Which of 9 films that contain tantalum has an electron affinity of 3.677 eV, within 0.070 eV, was determined by calculating the electron affinity of the candidates one by one with HSE06 in VASP. The crystal structures had been relaxed beforehand with r2SCAN. Values of the band gap are available from earlier calculations for all candidates and are collected in the following table.

\begin{tabular}{lrrr}
\hline
candidate & crystal structure & film & band gap (eV) \\
\hline
TaVO5(010) & P2\_1/m & 3.7 Å & 3.32 \\
TaNbP2(010) & Pc & 14.1 Å & 0.22 \\
ScTaO4(100) & I-4m2 & 5.9 Å & 3.59 \\
Ta2CoO6(001) & P4\_2/mnm & 18.0 Å & 3.74 \\
LiTaO3(11-20) & R3c & 10.4 Å & 5.03 \\
LiTaO2(11-20) & P6\_3/mmc & 7.2 Å & 0.65 \\
TaInO4(001) & P2/c & 10.3 Å & 4.38 \\
TaAs(110) & I4\_1md & 6.1 Å & 0.15 \\
Mg2TaN3(010) & C2/m & 4.6 Å & 0.27 \\
\hline
\end{tabular}

The choice of the next candidate was based on earlier results for films that contain tantalum, according to which a larger band gap is mostly accompanied by a smaller electron affinity.

The first candidate was Mg2TaN3(010), for which an electron affinity of 4.541 eV was obtained.

Since the value exceeded the target, ScTaO4(100), with a larger band gap of 3.59 eV, was calculated next, yielding 3.657 eV.

This crystal is therefore the one that was sought, and the search was ended.